**Screening crystals that contain gadolinium by formation energy**

Which of 11 crystals that contain gadolinium has a formation energy of -0.85 eV/atom, within 0.10 eV/atom? We calculate the formation energy with PBE in the unnamed code, one candidate at a time.

We start from the mean nearest-neighbour distance of each candidate, which earlier calculations have already provided:

| candidate | structure | mean nearest-neighbour distance (Å) |
|---|---|---|
| GdYV2O8 | I-4m2 | 1.8238 |
| GdGeSn | I-4m2 | 2.8316 |
| CeGd3O4 | Amm2 | 2.3352 |
| GdMgHgPt | F-43m | 3.0311 |
| GdYAs2 | R-3m | 2.9254 |
| Gd3Sc4InO12 | P3m1 | 2.2092 |
| GdAgHgPt | F-43m | 3.0182 |
| GdVO4 | I4_1/amd | 1.8279 |
| GdScO3 | Pnma | 2.1390 |
| GdYSb2 | R-3m | 3.1148 |
| EuGdO2 | R3m | 2.2971 |

Earlier results for crystals that contain gadolinium show that those with a larger mean nearest-neighbour distance mostly have a higher formation energy. We use this to guide the choice of the next candidate.

1. The search starts with GdYV2O8, which gives -3.03 eV/atom.
2. Since the result is below the target, we look for a larger mean nearest-neighbour distance. GdGeSn, at 2.8316 Å, gives -0.46 eV/atom.
3. Since the result is above the target, we look for a smaller mean nearest-neighbour distance. CeGd3O4, at 2.3352 Å, gives -2.67 eV/atom.

After three runs, the search ends without a match. From the results so far and the rule that guided the search, the crystal we are looking for should have a mean nearest-neighbour distance between 2.3352 Å and 2.8316 Å. However, none of the untried candidates falls in that range. The closest result was that of GdGeSn, at -0.46 eV/atom.